### The strain along [010] under uniaxial stress at which InWO4 (Cmmm) reaches a target volume per atom

For InWO4 (Cmmm), we search for the strain along [010] under uniaxial stress at which the volume per atom equals 11.997 Å³ within 0.010 Å³. All runs use r2SCAN in VASP 6.6.1. Runs are possible at -2, -1, 0, +1 and +2 %, and at no other setting.

The search begins at +1 %, which gives 12.190 Å³. The current result is too high. We use the fact that stretching a crystal usually gives it more volume and choose 0 % as the next setting. This run gives 12.121 Å³.

The last two runs, joined by a straight line, reach the target near -1.8 %. The run at -2 %, the nearest setting, returns 11.993 Å³. We accept this result, since it falls within the tolerance around the target 11.997 Å³. The search ends after three runs.